From 10 films that contain sulfur, a crystal is to be identified whose electron affinity is 3.18 eV, within 0.04 eV. The electron affinity is obtained one candidate at a time from HISS calculations in the unnamed plane-wave code. The structures entering these calculations were taken from an earlier relaxation with HSE06. Earlier calculations give the following values of band gap for the candidates.

| candidate | crystal structure | film | band gap (eV) |
|---|---|---|---|
| Mg2CdSeS2(100) | Cmc2_1 | 12.3 Å | 4.017 |
| Cd3Hg2SeS4(100) | I-4m2 | 4.2 Å | 2.622 |
| Bi2SO2(001) | Pnnm | 5.7 Å | 1.270 |
| Cu2SiS3(110) | Cmc2_1 | 10.9 Å | 2.981 |
| BeAg2SnS4(100) | I-4 | 8.4 Å | 2.753 |
| GaAg2BS4(100) | I-4 | 13.7 Å | 2.630 |
| ZnAlPS(11-20) | R3m | 17.2 Å | 3.002 |
| Pb7Se2S5(100) | C2/m | 8.2 Å | 1.884 |
| Ga2In2Te5S(010) | Cm | 4.2 Å | 2.282 |
| AlAgHg2S4(100) | I-42m | 8.6 Å | 2.931 |

Among films that contain sulfur, the electron affinity has in earlier results mostly fallen as the band gap rises, and the search is guided accordingly. The first candidate is Cd3Hg2SeS4(100), whose electron affinity comes out as 3.67 eV. As the value exceeds the target, the next candidate should have a larger band gap. This is ZnAlPS(11-20), at 3.002 eV, which gives 3.63 eV. To lower the result, the search moves to a larger band gap: Mg2CdSeS2(100), with 4.017 eV, gives 3.16 eV. As this agrees with the target value of 3.18 eV within the tolerance, this crystal is the one sought.